Using PBE+D3 in SIESTA, we calculate the ionisation energy of 8 films that contain tellurium one at a time until one reaches 5.6 eV, within 0.1 eV. Previous calculations supply the band gap for all candidates, which the table shows.

```json
[
  {"candidate": "CdHgTeS(11-20)", "crystal structure": "R3m", "film": "6.6 Å", "band gap (eV)": 1.223},
  {"candidate": "ZnTe(10-10)", "crystal structure": "wurtzite", "film": "11.3 Å", "band gap (eV)": 1.866},
  {"candidate": "MgZnTe2(11-20)", "crystal structure": "P3m1", "film": "8.8 Å", "band gap (eV)": 2.454},
  {"candidate": "ZnCdTeSe(11-20)", "crystal structure": "R3m", "film": "6.4 Å", "band gap (eV)": 1.641},
  {"candidate": "Zn3Te2S(10-10)", "crystal structure": "–", "film": "11 Å, S at the surface", "band gap (eV)": 1.629},
  {"candidate": "ZnHg2Te3(010)", "crystal structure": "Imm2", "film": "13.8 Å", "band gap (eV)": 0.918},
  {"candidate": "Mg2Zn3Te5(010)", "crystal structure": "R3m", "film": "8.7 Å", "band gap (eV)": 2.300},
  {"candidate": "Zn3Te2Se(10-10)", "crystal structure": "–", "film": "11 Å, Se at the surface", "band gap (eV)": 1.792}
]
```

For films that contain tellurium, earlier results link a larger band gap to a higher ionisation energy in most cases. We let this steer the search.

Our first choice, ZnHg2Te3(010), yields 5.0 eV. The value is too low. Next comes Mg2Zn3Te5(010), whose band gap of 2.300 eV is larger, and it gives 5.5 eV. So this is the crystal we want. The search takes two runs in total.